The question is at which biaxial strain in the (11-20) plane the density of Zn3SeS2 (P3m1) reaches 4.69 g/cm³, within 0.01 g/cm³. I answered it with PBE+D3(BJ) calculations in CP2K. For this I'm restricted to runs at -2.4, -1.2, 0 and +1.2 %.

First I tried 0 %. That gives 4.55 g/cm³.

At this point the value is too low. Since stretching a crystal usually lowers its density, I moved to −2.4 %, which gave 4.69 g/cm³.

That is within the tolerance, so I stopped there.